Which of the crystals of space group R3 has the wanted mean nearest-neighbour distance?

Among 12 crystals of space group R3, the one with a mean nearest-neighbour distance of 2.02 Å is to be found, to within 0.03 Å. The candidates are calculated one at a time in the unnamed code with PBEsol.

Each candidate has a known mean atomic mass, and these values are listed in the following table.

```
candidate  mean atomic mass (u)
Na2TaNbO6                  41.6
CdSbO3                     56.4
TaNbAg2O6                  58.6
GaIn6P7                    69.7
TaNbH2O6                   37.2
Cd2BiSbO6                  65.2
In6BSb7                   110.9
Li2TaNbO6                  38.4
CdBiO3                     73.9
GaIn6As7                   91.6
GaIn6Sb7                  115.1
AlIn6Sb7                  112.0
```

From earlier results it is known that, for crystals of space group R3, the mean nearest-neighbour distance is mostly larger when the mean atomic mass is higher. This rule, which is limited to crystals of space group R3, is followed here. First, GaIn6P7 is calculated, and a value of 2.48 Å is found. This result is too high, so a crystal with a lower mean atomic mass is chosen next: Li2TaNbO6, whose mean atomic mass is 38.4 u. It gives 1.93 Å. The next candidate is chosen with a straight line through the last two results, which meets the target at a mean atomic mass of about 43.5 u. This is closest to Na2TaNbO6 (41.6 u), which gives 2.01 Å. The target, 2.02 Å, is met within the tolerance, so the search ends with this crystal after three runs.